Using HSE06 in the unnamed code, we determine at which share of Li replaced by Cu the lattice parameter a of LiNbO3 (R3c) comes to 5.142 Å, within 0.002 Å. The data set covers the settings 0, 7.14, 12.5 and 25 % and no others.

At 25 %, the starting point, the result is 5.167 Å. The search began at one boundary of the settings, where the value proved too high. Moving to the only side left, it tries 7.14 % and finds 5.143 Å. This meets the target within the tolerance, and the search stops after two runs.